Worked exercise: setting the mean nearest-neighbour distance of AlGa2InAs4 (R3m) through the strain along [0001] under uniaxial stress

For AlGa2InAs4 (R3m), the question was which strain along [0001] under uniaxial stress would bring the mean nearest-neighbour distance to 2.4846 Å, within 0.0010 Å. Runs with PBE in VASP were made to settle it. The available settings were -3, -2, -1 and 0 %, and no calculations were made between or beyond them.

We began at 0 % and obtained 2.5047 Å. At this stage the value was too high. It is known that stretching a crystal usually moves its atoms apart. The search therefore continued with -1 %, and the result was 2.4940 Å. From the last two runs, a linear estimate put the target at about -1.9 %. The nearest setting we could use was -2 %. It gave 2.4842 Å. The value was within the tolerance of the target, which ended the search.